# Selecting a crystal with a prescribed elastic constant C12 from crystals that contain strontium

To find an elastic constant C12 of 21.48 GPa within 3.00 GPa among 10 crystals that contain strontium, the candidates are calculated one by one with PBE+D3(BJ) in CP2K 2026.2.

The table below lists the mean nearest-neighbour distance of every candidate, taken from earlier calculations.

```
candidate         structure  mean nearest-neighbour distance (Å)
Sr3PbO                Pm-3m                                2.806
SrCaF4               P4/mmm                                2.433
Sr3BiP                Pm-3m                                3.101
SrGa3            Cu3Au type                                3.159
Sr3BiAs               Pm-3m                                3.158
SrAu2                P6/mmm                                2.944
SrCaGe2O6            P4/mmm                                2.058
RbSrIBr2             P4/mmm                                3.246
SrAgAs             P6_3/mmc                                2.852
SrSnO3     cubic perovskite                                2.227
```

For crystals that contain strontium, earlier results indicate that the mean nearest-neighbour distance and the elastic constant C12 mostly move in opposite directions: a larger mean nearest-neighbour distance tends to accompany a smaller value of elastic constant C12. The choice of candidates follows this.

First, SrCaGe2O6 is calculated, giving an elastic constant C12 of 98.71 GPa. To bring the value down, the next candidate is SrAu2, with a larger mean nearest-neighbour distance of 2.944 Å. Its result is 88.17 GPa. This result is too high, so the next candidate has a larger mean nearest-neighbour distance: RbSrIBr2, with 3.246 Å. It gives 5.36 GPa. A linear estimate from the last two results puts the target near a mean nearest-neighbour distance of 3.187 Å. The nearest remaining candidate is SrGa3 (3.159 Å), which yields 24.00 GPa. This is the crystal that was looked for, and the search ends.